Adjustment of pressure to obtain a given minimum direct gap in AlIn5N6 (Cm)

The aim is to find the pressure for which AlIn5N6 (Cm) has a minimum direct gap of 0.20 eV, to within 0.01 eV. Calculations with PBEsol, carried out in GPAW, serve this purpose. The set of permitted settings comprises 0, 2.5, 5, 7.5 and 10 GPa and nothing beyond these.

At 0 GPa, the first run produces a value of 0.15 eV.

Because the initial run employed an extreme setting and its result fell short of the target, the search can continue in one direction only. The setting 2.5 GPa is taken next and yields 0.20 eV. The target is thereby reached within the tolerance, and the search closes after two runs.